Matching a desired band gap within a set of crystals of space group Cm that contain nitrogen

Suppose we need a crystal with a band gap of 2.89 eV, within 0.10 eV, from a set of 13 crystals of space group Cm that contain nitrogen. Calculations with HSE06@PBE in GPAW are done for one candidate after another. All structures were first relaxed with LDA and then used as they were. The following table gives the known mean atomic mass for every candidate.

\begin{tabular}{lr}
\hline
candidate & mean atomic mass (u) \\
\hline
HfGeSn2N4 & 68 \\
Ge4SN4O & 39 \\
Y3Al2In3N8 & 49 \\
SiGeN2O & 29 \\
AlGa4InN6 & 42 \\
YGaInN3 & 53 \\
AlB5N6 & 14 \\
GaIn3N4 & 59 \\
B2PN & 17 \\
Ga3AlN4 & 37 \\
YAlGaN3 & 38 \\
GaInN2 & 53 \\
Al2Ga3InN6 & 38 \\
\hline
\end{tabular}

Since earlier results for crystals of space group Cm that contain nitrogen show that a higher mean atomic mass mostly goes with a smaller band gap, this trend serves as a guide in the search. A first calculation for HfGeSn2N4 yields a band gap of 1.67 eV. The result is too low. Following the rule of thumb, we pick YGaInN3, which has a lower mean atomic mass of 53 u, and obtain 2.89 eV. This crystal is the one we were looking for, found after two runs.